Calculations with PBE, performed in SIESTA 5.4.2, are used to find the biaxial strain in the (001) plane that brings the volume per atom of KNbSO2 (P4mm) to 19.122 Å³ within 0.020 Å³. Only the settings 0, +1.5, +3 and +4.5 % could be sampled in the runs.

At 0 %, a value of 18.866 Å³ is obtained.

Because stretching a crystal usually gives it more volume, and the current value is too low, the search was moved to +3 %. There, 19.126 Å³ was obtained. Since the deviation from 19.122 Å³ is within the tolerance, this setting was accepted and the search was terminated after two runs.